## Search over biaxial strain in the (0001) plane for the volume per atom of ZnSiN2 (P3m1)

The aim was a volume per atom of 10.717 Å³ for ZnSiN2 (P3m1), with a tolerance of 0.020 Å³, reached by varying the biaxial strain in the (0001) plane. All runs were done in SIESTA 5.4.2 at the PBEsol level. Runs were available for 0, +0.75, +1.5 and +2.25 %, and only for these.

A first run was made at 0 %. It gave 10.469 Å³. The value so far was too low. Because stretching a crystal usually gives it more volume, the next run used +0.75 %, which gave 10.592 Å³. From the last two runs, a linear estimate placed the target near +1.51 %. Since +1.5 % was the closest available setting, it was used, giving 10.715 Å³. This was within the tolerance, and the search ended after three runs.